# Which of the crystals of space group P1 has the wanted formation energy

This search covers 10 crystals of space group P1. The target is a formation energy of -2.9229 eV/atom, within 0.1000 eV/atom, and each candidate gets its own PBE run in the unnamed code.

The table lists the known mean atomic mass of every candidate.

| candidate | mean atomic mass (u) |
|---|---|
| In7Sb3As3P | 102 |
| Al7Sb3As3P | 58 |
| Zr3WO8 | 49 |
| Zn4Si3GeN8 | 33 |
| Ga7Sb3As3P | 79 |
| ZrHfCN | 74 |
| YGa9In2N12 | 46 |
| Si3SnSe7S | 66 |
| YInSiGeO7 | 38 |
| Ti3WO8 | 38 |

For crystals of space group P1, those with a higher mean atomic mass mostly have a higher formation energy. We use this to choose the next candidate.

We calculate In7Sb3As3P first and get -0.1741 eV/atom.

This is too high, so we pick a crystal with a lower mean atomic mass: Zr3WO8, at 49 u. It gives -2.8993 eV/atom.

That matches -2.9229 eV/atom. The search ends after two runs.